### Setting the minimum direct gap of LaLuAl2O6 (I-42m) by varying the strain along [001] under uniaxial stress

At which strain along [001] under uniaxial stress does the minimum direct gap of LaLuAl2O6 (I-42m) reach 3.809 eV, within 0.020 eV? Calculations with PBE in VASP answer this. Runs can only be done at 0, +1.2, +2.4 and +3.6 %. Nothing in between is available.

A first run at 0 % gives a value of 3.908 eV. With the first run at an extreme setting giving too high a value, there was only one way to go, and +2.4 % was run next, giving 3.690 eV. Joining the last two results by a straight line gives about +1.1 % for the target. At +1.2 %, the nearest setting, the result is 3.800 eV. This lies within the tolerance, and the search ends.